A chosen work function sought among films with (111) faces

Among 11 films with (111) faces, one with a work function of 3.13 eV, within 0.05 eV, was to be found. Candidates were calculated one at a time with PBEsol in GPAW 26.7.0.

Earlier calculations have already provided the mean nearest-neighbour distance of every candidate. These values are listed here:

```json
[
  {"candidate": "TiZn3(111)", "crystal structure": "Cu3Au type", "film": "8.9 Å", "mean nearest-neighbour distance (Å)": 2.62},
  {"candidate": "LiAl3(111)", "crystal structure": "Cu3Au type", "film": "9.3 Å", "mean nearest-neighbour distance (Å)": 2.81},
  {"candidate": "TiAl3(111)", "crystal structure": "Cu3Au type", "film": "4.6 Å", "mean nearest-neighbour distance (Å)": 2.73},
  {"candidate": "Mo(111)", "crystal structure": "bcc", "film": "6.3 Å", "mean nearest-neighbour distance (Å)": 2.59},
  {"candidate": "ZrTa(111)", "crystal structure": "–", "film": "10 Å, Ta at the surface", "mean nearest-neighbour distance (Å)": 2.92},
  {"candidate": "La3Mg(111)", "crystal structure": "–", "film": "9 Å, La at the surface", "mean nearest-neighbour distance (Å)": 3.47},
  {"candidate": "Cu3Au(111)", "crystal structure": "Cu3Au type", "film": "4.3 Å", "mean nearest-neighbour distance (Å)": 2.57},
  {"candidate": "Sn(111)", "crystal structure": "fcc", "film": "8.2 Å", "mean nearest-neighbour distance (Å)": 3.16},
  {"candidate": "Fe3Pt3Ge2(111)", "crystal structure": "–", "film": "8 Å, Pt at the surface", "mean nearest-neighbour distance (Å)": 2.50},
  {"candidate": "Ta(111)", "crystal structure": "bcc", "film": "8.5 Å", "mean nearest-neighbour distance (Å)": 2.69},
  {"candidate": "Al2Pt(111)", "crystal structure": "antifluorite", "film": "6.8 Å", "mean nearest-neighbour distance (Å)": 2.50}
]
```

The candidates were chosen with the help of earlier results for films with (111) faces, in which a larger mean nearest-neighbour distance mostly goes together with a smaller work function.

The search was started with TiAl3(111), which gave 4.44 eV. The result exceeded the target, and Sn(111), whose mean nearest-neighbour distance was 3.16 Å, was chosen for its larger mean nearest-neighbour distance. It gave 3.72 eV. Too high a result was obtained, and the next candidate, La3Mg(111), was picked for its larger mean nearest-neighbour distance of 3.47 Å. Its result is 3.10 eV. The target of 3.13 eV is met within the tolerance, so this crystal is the one that was sought.